### Choosing the pressure that gives TaNbCN (P3m1) a wanted Fermi velocity

The question here is at which pressure the Fermi velocity of TaNbCN (P3m1) reaches 4.63 ×10⁵ m/s, within 0.01 ×10⁵ m/s, and we answer it with PBE calculations in CP2K. Now, runs can be done at 0, 2.5, 5 and 7.5 GPa, but not at any other setting.

First we try 0 GPa. That gives 4.53 ×10⁵ m/s. An extreme setting was tried first, and its value is too low. The search therefore moves to the remaining side, starting with 2.5 GPa, which yields 4.56 ×10⁵ m/s. Drawing a straight line through the last two points puts the target near 8.3 GPa, so we go to 7.5 GPa, the closest available setting, and get 4.64 ×10⁵ m/s. That result is within the tolerance, and the search ends.